### Exercise: setting the band gap of CsCrP2Se7 (C2) by changing the pressure

At which pressure does the band gap of CsCrP2Se7 (C2) reach 0.82 eV, within 0.01 eV? We answer this with PBE calculations in CP2K 2026.2. The available runs cover 0, 0.5, 1, 1.5 and 2 GPa, and no other settings.

Starting at 0 GPa, we obtain 0.85 eV.

Our first run sat at the end of the range of settings, and its value came out too high. Only settings on one side remain, so we try 0.5 GPa next, which gives 0.82 eV. This lies within the tolerance of the target, so no further runs are needed.